Calculations with PET-OMat-S in UPET 0.3.1, one candidate at a time, are used to find which of 8 crystals that contain ruthenium has a Debye temperature of 468 K, allowing 7 K. The table below gathers the volume per atom of each candidate, taken from earlier calculations.

| candidate | structure | volume per atom (Å³) |
|---|---|---|
| HfRuN2 | P4/mmm | 10.823 |
| CoRu3Mo3 | R3m | 14.257 |
| Al4Ni3Ru | Im-3m | 12.444 |
| TiNbAl3PtRu4 | Amm2 | 14.567 |
| Ti2TaRu4W | P4/mmm | 15.100 |
| ScFe2RuO6 | R3 | 11.021 |
| Nb4Co4NiRu | P4/mmm | 14.171 |
| Al8FeRuOs2 | Pm | 13.942 |

Among crystals that contain ruthenium, the volume per atom and the Debye temperature tend to move in opposite directions in earlier results, so a larger volume per atom points to a lower Debye temperature. This helps decide where to look.

The calculation begins with Ti2TaRu4W and returns 256 K. Since the value is below the target, the search moves to a crystal with a smaller volume per atom, namely ScFe2RuO6 (11.021 Å³), which gives 521 K. Being too high, the result points towards a larger volume per atom, so Al4Ni3Ru is tried next. Its volume per atom is 12.444 Å³, and it yields 505 K. That is too high, so the next candidate should have a larger volume per atom: Al8FeRuOs2, with 13.942 Å³. It gives 456 K. After four runs, the search ends without a match. Judging by the results gathered so far and the rule that steered the search, the crystal we are looking for should have its volume per atom somewhere between 12.444 Å³ and 13.942 Å³, yet none of the candidates still untried falls in that window. The nearest result came from Al8FeRuOs2, at 456 K.